Screening crystals that contain vanadium by formation energy

We searched 15 crystals that contain vanadium for one with a formation energy of -0.410 eV/atom, within 0.090 eV/atom, computing the formation energy of each candidate in turn with PBEsol in VASP. Earlier calculations give the mean nearest-neighbour distance of each candidate, listed below.

| candidate | mean nearest-neighbour distance (Å) |
|---|---|
| VMo2N (P6_3/mmc) | 2.25 |
| VBiO3 (P4mm) | 2.01 |
| V2CrFe (P4/mmm) | 2.46 |
| VAlSe4 (I-4) | 2.30 |
| V3Ir4W (Imm2) | 2.51 |
| Ba2VBiO6 (P4/mmm) | 2.15 |
| ZrV2C3 (Immm) | 2.11 |
| VO2 (P4_2/mnm) | 1.91 |
| VMn3Cu2O8 (R-3m) | 1.94 |
| VCrB2 (Amm2) | 1.97 |
| V3MnAl2B4 (Cm) | 2.03 |
| ZrV2W3Si3 (Amm2) | 2.51 |
| V2GeSnH2 (Pmm2) | 2.09 |
| Ti3VO6 (Pm) | 1.97 |
| VIn2PO8 (Amm2) | 1.70 |

For crystals that contain vanadium, earlier results show a higher formation energy mostly where the mean nearest-neighbour distance is larger, so this trend guides the search.

The search began with Ba2VBiO6, with a result of -2.301 eV/atom. As this falls short of the target, we moved to V3Ir4W, a crystal with a larger mean nearest-neighbour distance (2.51 Å), which gives -0.432 eV/atom. That is close enough to the target, -0.410 eV/atom, and the search ends with this crystal after two runs.